The aim is to find which of 11 crystals of four elements has a minimum direct gap of 6.3 eV, within 0.1 eV. The minimum direct gap is calculated for one candidate at a time with SCAN0 in VASP. The calculations used crystal structures relaxed with HSE06. The table lists the mean atomic mass of the candidates, which is already available.

| candidate | mean atomic mass (u) |
|---|---|
| Cd2SiSnP4 (I-4) | 61.94 |
| SiSnPb2P4 (I-4) | 85.64 |
| GaCd2CuS4 (I-42m) | 60.79 |
| Al2CuAgTe4 (P1) | 91.97 |
| Ba2AgSbO6 (I4/m) | 60.03 |
| GaCd2AuS4 (I-42m) | 77.47 |
| Ca2SiSnP4 (I-4) | 43.86 |
| AlGaTeS2 (Pmm2) | 57.69 |
| LaLuAl2O6 (P4/mmm) | 46.38 |
| GaCd2AgS4 (I-42m) | 66.33 |
| SrGe2PbO6 (Fm-3m) | 53.61 |

Among crystals of four elements, a higher mean atomic mass has mostly gone together with a smaller minimum direct gap in earlier results, and the choice was made accordingly.

For the first candidate, GaCd2AuS4, the result is 2.2 eV. The value is below the target, and LaLuAl2O6, with a lower mean atomic mass of 46.38 u, is tried next. It gives 6.3 eV. This is the crystal being searched for, and the search ends after two runs.